I looked for the strain along [0001] under uniaxial stress at which the uniaxial stress of AlFeBi2O6 (R3) reaches -4.76 GPa, within 0.50 GPa, by calculating it with PBEsol in GPAW. Only -3, -1.5, +1.5 and +3 % can be used as settings.

At -1.5 %, the first calculation yields -2.36 GPa. The value so far is too high. Since more stretching needs more tensile stress, I moved to -3 %, which gave -4.81 GPa. This is within the tolerance of the target, so I stopped the search here.